Matching a target volume per atom of YSc3AlN5 (Imm2) through adjustment of the biaxial strain in the (010) plane

At which biaxial strain in the (010) plane does the volume per atom of YSc3AlN5 (Imm2) come to 11.9 Å³, within a tolerance of 0.1 Å³? Calculations with r2SCAN, carried out in VASP, are used to answer this. Runs were possible at -1.2, 0, +1.2 and +2.4 % only, and the discussion below is confined to these settings.

A first run is made at 0 %, yielding 11.5 Å³.

At +2.4 %, the calculation gives 11.9 Å³. This setting was selected because the preceding value was too low and because stretching a crystal usually gives it more volume. This is sufficiently close to the target value of 11.9 Å³, and the search ends here.